Which pressure puts the lattice parameter a of RbHf2GaO6 (P4/mmm) at 5.924 Å, within 0.006 Å? Calculations with PBEsol in CP2K 2026.2 settle it. Runs are only available at 0, 2.5, 5, 7.5 and 10 GPa.

First run at 0 GPa, result 5.956 Å. The value is too high, and since pressure usually shortens the lattice parameters, the next run uses 2.5 GPa. It gives 5.923 Å. That meets the target of 5.924 Å within the tolerance, so no further runs are needed.